Search over biaxial strain in the (001) plane for a chosen volume per atom of Ru2Ge3 (P-4c2)

The aim is to find the biaxial strain in the (001) plane that brings the volume per atom of Ru2Ge3 (P-4c2) to 15.809 Å³, with a tolerance of 0.010 Å³. Runs were done with SevenNet-0 in SevenNet 0.13.0. The available settings are limited to -0.75, 0, +0.75 and +1.5 %.

The first run, at 0 %, gives 15.730 Å³.

The value so far is too low. Since stretching a crystal usually gives it more volume, the next run uses +0.75 %, which gives 15.802 Å³. The target of 15.809 Å³ is thus met within tolerance, and the search stops here.